For Ag2AuBi2 (Cmce), the pressure is varied until the volume per atom equals 22.386 Å³ within 0.030 Å³. All runs use PBEsol in VASP. The available settings are limited to 0, 0.5, 1 and 2 GPa.

The first run is made at 0 GPa. Result: 22.524 Å³.

So far the result is too high. It is known that pressure lowers the volume per atom. The next setting was therefore 0.5 GPa, which gave 22.395 Å³. This is close enough to the target. The search was completed in two runs.